## Finding the biaxial strain in the (001) plane that gives SrCaTi2O6 (Cmmm) the wanted strain normal to the plane

Using rigid-ion Morse in LAMMPS 22 Jul 2025, we look for the biaxial strain in the (001) plane at which SrCaTi2O6 (Cmmm) reaches a strain normal to the plane of -1.2 %, allowing 0.2 % either way. Only a fixed set of settings is available for runs, namely -2, -1, +1 and +2 %.

Starting at +2 %, we get -1.7 %. Given that a crystal that is stretched in a plane usually gets thinner across it, and with the last value too low, the search moves on to -1 %. That run gives 1.0 %. A linear estimate from the last two runs gives about +1.4 %. The nearest setting we can use is +1 %, and it gives -0.9 %. The search ends without a match. The target of -1.2 % lies between the results for +1 % and +2 %, which are neighbouring settings, but neither result is within the tolerance. The closest is +1 % with -0.9 %. A straight line between the two results would reach the target at about +1.4 %.